Finding the share of Hf replaced by Zr that gives HfSnSe4 (single layer) a target lattice parameter b

The aim is to find the share of Hf replaced by Zr that brings the lattice parameter b of HfSnSe4 (single layer) to 6.665 Å, with a tolerance of 0.001 Å. Runs were done with SevenNet-0 in SevenNet 0.13.0. Runs can only be performed at the following settings: 0, 33.3, 66.7 and 100 %.

At 0 %, a value of 6.647 Å is obtained. 66.7 % was taken next, giving 6.665 Å. This follows because the first run, made at an extreme setting, was too low, so only settings on one side were left. The target of 6.665 Å is thus met within tolerance, and the search stops here.